# A crystal with the wanted electron affinity among films with (11-20) faces

Target: an electron affinity of 3.17 eV, within 0.08 eV, among 11 films with (11-20) faces. Each candidate is calculated separately with revPBE in VASP. The crystal structures were relaxed with PBEsol beforehand. We already have the band gap for all candidates from earlier calculations:

| candidate | crystal structure | film | band gap (eV) |
|---|---|---|---|
| ZrSiC2(11-20) | R3m | 9.9 Å | 0.81 |
| AsP(11-20) | – | 9 Å, As at the surface | 0.19 |
| Si2GeSn(11-20) | R3m | 6.1 Å, H-capped | 1.47 |
| Al2AsP(11-20) | R3m | 17.8 Å | 1.02 |
| ScAlN2(11-20) | P3m1 | 10.0 Å | 2.23 |
| CdHgTeS(11-20) | R3m | 8.7 Å | 1.22 |
| Si2GeC(11-20) | R3m | 3.5 Å | 0.87 |
| GeSn2C(11-20) | R3m | 5.9 Å | 0.19 |
| YNbSN2(11-20) | P-6m2 | 7.3 Å | 0.76 |
| GeSn2Te2Se(11-20) | P3m1 | 6.4 Å | 0.34 |
| GaAlAs2(11-20) | R3m | 8.0 Å | 1.08 |

Earlier results for films with (11-20) faces show that those with a larger band gap mostly have a smaller electron affinity. That guides which candidate to try.

Starting with ScAlN2(11-20), the calculated electron affinity is 1.89 eV. The result is below the target, so the next candidate should have a smaller band gap. CdHgTeS(11-20) has 1.22 eV and comes out at 4.01 eV. The last two results, joined by a straight line, point to a band gap of about 1.62 eV. Among the candidates left, Si2GeSn(11-20) is nearest, with 1.47 eV, and gives 3.22 eV. So this crystal is the one, and no further candidates need checking.